Setting the biaxial strain in the (0001) plane to reach a wanted in-plane stress for Al6GaSb2As5 (R3m)

Here is a search problem. For Al6GaSb2As5 (R3m), at which biaxial strain in the (0001) plane does the in-plane stress come to -1.047 GPa within 0.200 GPa? The runs use PBEsol in VASP. The available settings are limited to -1.6, -0.8, +0.8 and +1.6 %.

Our first try is at +1.6 %, and it comes out at 2.109 GPa. So far the result is too high. Here it helps that more stretching needs more tensile stress. Following that, we move to +0.8 %, which gives 1.088 GPa. A straight line through the last two runs reaches the target at about -0.87 %. The nearest available setting is -0.8 %, and it gives -1.142 GPa. This meets the target of -1.047 GPa within the tolerance, which took three runs in all.